### Finding a wanted lattice parameter c among crystals of space group P3m1 that contain hydrogen

The search covers 12 crystals of space group P3m1 that contain hydrogen, with the goal of a lattice parameter c of 5.1855 Å to within 0.0400 Å. Candidates are calculated one by one with r2SCAN as implemented in GPAW 26.7.0.

The mean atomic mass of each candidate is already known and is listed in the table below.

| candidate | mean atomic mass (u) |
|---|---|
| KYMgH6 | 18 |
| SrGaGeH | 58 |
| CaGaGeH | 46 |
| SrGaSnH | 69 |
| BaGaGeH | 70 |
| KMgBiH6 | 31 |
| SrAlGeH | 47 |
| BaAlGeH | 59 |
| SrGaSiH | 47 |
| CaGaSiH | 35 |
| GaSnPbH | 99 |
| KLaMgH6 | 23 |

In earlier results for crystals of space group P3m1 that contain hydrogen, those with a higher mean atomic mass mostly had a larger lattice parameter c. The search relies on this trend when choosing candidates.

The calculation for CaGaGeH, the first candidate, gives 4.7882 Å. Since the result is below the target, a crystal with a higher mean atomic mass is chosen next. This is SrGaSnH, whose mean atomic mass is 69 u, and its result is 5.1717 Å. That result is within the tolerance, so this is the crystal that was sought.